## Searching magnesium-doped crystals that contain phosphorus for a target change in volume per atom

The question is which of 10 magnesium-doped crystals that contain phosphorus has a change in volume per atom of 0.57 %, to within 0.06 %. We answer it with GFN1-xTB calculations in tblite, one candidate at a time. Earlier calculations report the distance to the site's neighbours of all candidates, and the table below summarises these values.

| candidate | crystal structure | defect | mean distance to neighbours (Å) |
|---|---|---|---|
| Al2InP3 | P3m1 | Mg-doped, cell of 24 atoms | 2.497 |
| Al7As5P2 | R3m | Mg-doped, cell of 42 atoms | 2.504 |
| AlGa2As2P | Pm | Mg-doped, cell of 24 atoms | 2.502 |
| Al4Ga2As3P3 | P3m1 | Mg-doped, cell of 48 atoms | 2.496 |
| GaInP2 | P-4m2 | Mg-doped, cell of 32 atoms | 2.468 |
| Al2GaIn2P5 | Cm | Mg-doped, cell of 30 atoms | 2.496 |
| Al2InAsP2 | P3m1 | Mg-doped, cell of 24 atoms | 2.483 |
| Al2AsP | R3m | Mg-doped, +0.5% biaxial strain in the (0001) plane, cell of 28 atoms | 2.523 |
| AlIn2AsP2 | P3m1 | Mg-doped, cell of 24 atoms | 2.530 |
| AlInAsP | R3m | Mg-doped, −1.5% biaxial strain in the (0001) plane, cell of 28 atoms | 2.489 |

For magnesium-doped crystals that contain phosphorus, earlier results link a larger distance to the site's neighbours to a larger change in volume per atom in most cases, which directs the search. Starting with Mg-doped AlIn2AsP2, we find a change in volume per atom of 0.99 %. Being above the target, this points to a crystal with a smaller distance to the site's neighbours, and Mg-doped Al2AsP, at 2.523 Å, yields 0.64 %. Since the result is too high, the next candidate has a smaller distance to the site's neighbours. For Mg-doped Al7As5P2 (2.504 Å), we obtain 0.54 %. This crystal is the one sought, and the search ends.